The task is to pick, from 8 films that contain carbon, the one whose electron affinity is 3.4 eV within 0.1 eV. We work through the candidates one by one, using PBE in ABINIT.

The following table collects the band gap of each candidate from earlier calculations.

| candidate | crystal structure | film | band gap (eV) |
|---|---|---|---|
| Al2CO(11-20) | P-6m2 | 6.9 Å | 2.248 |
| KCaCO3F(11-20) | P-6m2 | 7.7 Å | 3.813 |
| HfC(0001) | P6_3/mmc | 11.6 Å | 0.359 |
| ZrSiC2(10-10) | P6_3mc | 8.8 Å | 0.470 |
| SiSnC2(11-20) | R3m | 10.0 Å | 0.401 |
| SiC(110) | zinc blende | 15.5 Å, H-capped | 1.691 |
| Al4C3(10-11) | R-3m | 8.7 Å | 1.432 |
| CaSc2CO2(100) | I4/mmm | 3.9 Å | 0.534 |

When we look at earlier results for films that contain carbon, a larger band gap tends to go with a smaller electron affinity. That gives us a sensible way to choose.

1. First up is SiSnC2(11-20), for which we obtain 4.6 eV.
2. Too high. The next candidate should have a larger band gap, so we take Al2CO(11-20), at 2.248 eV, and get 3.0 eV.
3. From a linear estimate through the last two points, the target lay near a band gap of 1.786 eV. The nearest candidate left was SiC(110), with 1.691 eV. Its result was 3.4 eV.

This lies within the tolerance, so the search ends with this crystal.